We searched for the pressure that brings the lattice parameter c of GaB3N4 (Imm2) to 4.751 Å within 0.002 Å, using rev-vdW-DF2 in VASP. Runs are available only at 0, 2, 4, 6 and 8 GPa.

At 0 GPa, the starting value is 4.761 Å.

So far the result is too high, and pressure usually shortens the lattice parameters. The search therefore moves to 4 GPa, with 4.744 Å.

A linear estimate from the last two runs puts the target at about 2.4 GPa, so we run the closest setting, 2 GPa, and get 4.752 Å.

That is within tolerance, so no further run is needed. The search took three runs.